Which of 10 crystals of space group P4/mmm has a formation energy of -0.743 eV/atom, within 0.070 eV/atom? The formation energy is calculated for one candidate at a time, with SevenNet-0 in SevenNet. Known mean nearest-neighbour distances from earlier calculations, listed by candidate:

```
candidate  mean nearest-neighbour distance (Å)
Ta5RuW4                                   2.79
LaPb2BiO6                                 2.35
YPb2BiO6                                  2.29
Zr2AuSbO6                                 2.22
ScPb2BiO6                                 2.24
Zr3AlIn2                                  3.03
SrCa                                      4.08
SrCaPb2O6                                 2.30
Sr2ZrNbO6                                 2.22
CaYSbS                                    2.99
```

Earlier results for crystals of space group P4/mmm show a trend. Those with a larger mean nearest-neighbour distance mostly have a higher formation energy. This guides the choice of the next candidate.

Ta5RuW4 is calculated first. It gives -0.232 eV/atom. The value is too high, so the search moves to a smaller mean nearest-neighbour distance. SrCaPb2O6 has 2.30 Å, and its result is -1.565 eV/atom. The result is below the target. LaPb2BiO6 has a larger mean nearest-neighbour distance (2.35 Å) and is tried next. It gives -1.387 eV/atom. End of search. The mean nearest-neighbour distance of the wanted crystal should be between 2.35 Å and 2.79 Å. That estimate rests on the results and on the search rule. No untried candidate falls in this range. The closest result came from Ta5RuW4: -0.232 eV/atom. Total: three runs.